Screening crystals that contain phosphorus for a target bulk modulus

Which of 13 crystals that contain phosphorus has a bulk modulus of 71.9 GPa, to within 2.0 GPa? To answer this, the bulk modulus is calculated candidate by candidate with PBE+D3(BJ), using CP2K.

For each candidate, the volume per atom is already known from previous calculations, as the table shows.

```
candidate,structure,volume per atom (Å³)
Al3As2P,P3m1,21.9
AlIn2P3,I-4m2,23.8
Rb4PBr,P-6m2,37.1
AlInP2,P-4m2,22.8
Al2GaInP4,R3m,21.6
Al3Ga3Sb3AsP2,P31m,24.9
SnP,rock salt,21.4
AlP,wurtzite,20.2
Al3As2P,I-4m2,22.0
Sn2AsP,P4/mmm,22.7
B4PN3,P-43m,7.3
GaPO4,I-4,14.6
InP,zinc blende,25.8
```

The choice of candidate follows a trend seen in earlier results for crystals that contain phosphorus: where the volume per atom is larger, the bulk modulus is mostly lower. The calculation for Al3As2P (P3m1), the first candidate, yields 77.1 GPa. The result is above the target, so we continue with Sn2AsP, a candidate with a larger volume per atom (22.7 Å³), and obtain 74.2 GPa. To bring the value down toward the target, a crystal with a larger volume per atom is chosen next: AlInP2, at 22.8 Å³, which gives 75.8 GPa. Against the expectation, the value for AlInP2 lies further from the target, which shows that the volume per atom does not determine the outcome by itself. We proceed with the search. Because the last result is too high, we move to AlIn2P3, whose volume per atom of 23.8 Å³ is larger. The calculation yields 72.5 GPa. Since the value falls inside the tolerance, the search ends here with this crystal as the one sought.